Which share of Ni replaced by Pt gives Ni4Si3Ge (Pm) a lattice parameter a of 5.72 Å, to a tolerance of 0.02 Å? Runs with PET-OMat-S in UPET 0.3.1 settle the question. Only the settings 0, 25, 50, 75 and 100 % may be used for the runs.

A first run at 50 % gives 5.42 Å.
The result lies below the target. To learn which way to go, a second calculation is made at 100 %, giving 5.72 Å.
This falls within the tolerance of the target, so the search ends.